# A wanted effective hole mass among crystals with the half-Heusler structure that contain tin

We look for an effective hole mass of 0.12 mₑ, within 0.02 mₑ, among 10 crystals with the half-Heusler structure that contain tin. Each candidate is calculated in turn with r2SCAN in VASP 6.6.1. From previous calculations, the band gaps of the candidates are:

<table>
<tr><th>candidate</th><th>band gap (eV)</th></tr>
<tr><td>LiAlSn</td><td>0.33</td></tr>
<tr><td>HfPdSn</td><td>0.49</td></tr>
<tr><td>TaIrSn</td><td>1.18</td></tr>
<tr><td>HfPtSn</td><td>1.06</td></tr>
<tr><td>ThPdSn</td><td>0.44</td></tr>
<tr><td>TiNiSn</td><td>0.52</td></tr>
<tr><td>BaSrSn</td><td>0.52</td></tr>
<tr><td>ThPtSn</td><td>0.87</td></tr>
<tr><td>HfNiSn</td><td>0.48</td></tr>
<tr><td>ThNiSn</td><td>0.45</td></tr>
</table>

To choose among the candidates, we use what earlier results show for crystals with the half-Heusler structure that contain tin: a larger band gap mostly comes with a larger effective hole mass. Candidate 1 is HfNiSn. The calculation gives 0.51 mₑ. That is above the target, so the next candidate has a smaller band gap: LiAlSn, at 0.33 eV. It gives 0.12 mₑ. The result is within the tolerance. This is the crystal we were searching for.